The question was which of 12 crystals that contain magnesium has an effective electron mass of 0.367 mₑ, within 0.010 mₑ. The effective electron mass had to be calculated with r2SCAN in the unnamed code for one candidate at a time. The following table gives the band gap of the candidates, taken from earlier calculations.

| candidate | band gap (eV) |
|---|---|
| MgZn2Hg2Te5 (I-4m2) | 0.7 |
| MgIn4CdO8 (F-43m) | 2.0 |
| Mg3AlGaO6 (R3m) | 3.8 |
| MgPb3Te2Se2 (R3m) | 0.8 |
| NaMgGaO3 (C2/c) | 3.0 |
| Mg2BeCd2Te5 (R3m) | 2.0 |
| Mg5CdAs4 (P-42m) | 0.6 |
| MgCdS2 (P3m1) | 2.5 |
| MgHgTe2 (I-42d) | 1.2 |
| MgZn4Te5 (I-4m2) | 1.9 |
| MgZn6CdO8 (Cm) | 1.3 |
| Mg3Zn3Se2S4 (P3m1) | 2.3 |

In earlier results for crystals that contain magnesium, the band gaps and effective electron masses mostly rise together, a larger band gap going with a larger effective electron mass. I used this when choosing among the candidates. The search began with MgZn2Hg2Te5, which gave 0.077 mₑ. This value is too low. A larger band gap was called for, so I chose Mg3AlGaO6, at 3.8 eV, which gave 0.370 mₑ. The search can stop here, as this crystal matches the target value, 0.367 mₑ.